# Finding the biaxial strain in the (001) plane at which ZrTiO4 (I-4m2) reaches a target band gap

Question: at which biaxial strain in the (001) plane does the band gap of ZrTiO4 (I-4m2) reach 2.613 eV, within 0.010 eV? Calculations with r2SCAN in Quantum ESPRESSO 7.5 answer it. All structures were relaxed with PBEsol before these calculations. Runs are possible only at -1, 0, +1 and +2 %.

A run at 0 % opens the search with 2.789 eV. The value is too high. To learn which way it moves, we run at +2 % as well and obtain 2.615 eV. With this result inside the tolerance, the search ends. It takes two runs in all.